**Screening crystals of space group R-3m for a target minimum direct gap**

Which of 11 crystals of space group R-3m reaches a minimum direct gap of 1.4 eV within 0.2 eV? We answer this by calculating each candidate in turn with r2SCAN in the unnamed plane-wave code. The structures come from a prior relaxation with PBEsol. The following table lists the mean atomic mass, known beforehand for every candidate.

| candidate | mean atomic mass (u) |
|---|---|
| LiAlO2 | 16.5 |
| Na2ClF | 25.1 |
| CuAgCl2 | 60.6 |
| NaCoO2 | 28.5 |
| K4ZnP2 | 40.5 |
| MgZnO2 | 30.4 |
| AlCuO2 | 30.6 |
| Ga4InN5 | 46.4 |
| SnPbTe2 | 145.3 |
| MgSiN2 | 20.1 |
| Zr4GeO10 | 39.8 |

Among crystals of space group R-3m, a higher mean atomic mass mostly goes with a smaller minimum direct gap, according to earlier results. The search uses this to pick the next candidate.

For MgSiN2, the first candidate, we obtain a minimum direct gap of 6.0 eV.

Since the value lies above the target, we choose a higher mean atomic mass and calculate CuAgCl2 (60.6 u), which gives 0.7 eV.

A linear estimate from the last two results suggests a mean atomic mass of about 55.3 u. Among those left, Ga4InN5 is closest with 46.4 u. Its result is 1.5 eV.

With this result the search finds its crystal and stops after three runs.